Which of these 13 crystals of space group I-4m2 that contain silicon has an elastic constant C11 of 198.87 GPa, within 10.00 GPa? To answer that, the candidates were calculated one at a time with SevenNet-l3i5 in SevenNet 0.13.0. The table below lists the formation energy for each candidate, as known from earlier calculations.

```
candidate,formation energy (eV/atom)
Si2Ge3Pb,0.12
Si9C,0.15
CoNi2Ru3Si3,-0.01
LaSiGe,-0.68
ZrSi2SnO8,-2.57
LaTaSiGeO8,-2.55
ZrSi2Ge3,0.15
HfSi2SnO8,-2.62
HfVNiSi2,-0.60
LaNbSi2O8,-2.76
GdNiRuSi2,-0.87
Si3Ge5Sn2,0.04
TiSiSn2O8,-2.09
```

A helpful pattern from earlier work on crystals of space group I-4m2 that contain silicon is that those with a higher formation energy mostly have a lower elastic constant C11. We can use that to decide which candidate to try. The search begins with ZrSi2Ge3. Its elastic constant C11 is 106.25 GPa. Too low, so the next choice is a crystal whose formation energy is lower. That is GdNiRuSi2, at -0.87 eV/atom, and it comes out at 205.49 GPa. That is close enough to 198.87 GPa, so the search stops with this crystal.